Which of 9 crystals that contain nitrogen has a Fermi velocity of 5.185 ×10⁵ m/s, within 0.080 ×10⁵ m/s? The Fermi velocity is calculated for one candidate at a time, with r2SCAN+D3(BJ) in GPAW 26.7.0. Earlier calculations give the mean nearest-neighbour distance of each candidate. The table lists these values.

\begin{tabular}{lr}
\hline
candidate & mean nearest-neighbour distance (Å) \\
\hline
BN (WC type) & 1.80 \\
Mo2N (R-3m) & 2.14 \\
ZnSiN2 (P-6m2) & 1.80 \\
Ba2N (R-3m) & 2.76 \\
Sr2N (R-3m) & 2.60 \\
AgSe2N (Imm2) & 1.89 \\
ZnGeN2 (P-6m2) & 1.86 \\
Ca2N (R-3m) & 2.42 \\
ZnSnN2 (P-6m2) & 1.97 \\
\hline
\end{tabular}

We choose candidates using a trend in earlier results for crystals that contain nitrogen. In these, the Fermi velocity is mostly lower when the mean nearest-neighbour distance is larger.

1. The search begins with Ca2N. Its Fermi velocity is 5.094 ×10⁵ m/s.
2. The result is below the target. The next choice is Mo2N, with a smaller mean nearest-neighbour distance of 2.14 Å. It gives 4.104 ×10⁵ m/s.
3. Mo2N does not follow the rule of thumb. Its result lies further from the target, which shows that the mean nearest-neighbour distance is not all that counts. The search continues. Since the value is too low, we move to a smaller mean nearest-neighbour distance. The candidate is AgSe2N (1.89 Å), which gives 5.229 ×10⁵ m/s.

This is the crystal we were looking for. No more candidates are needed.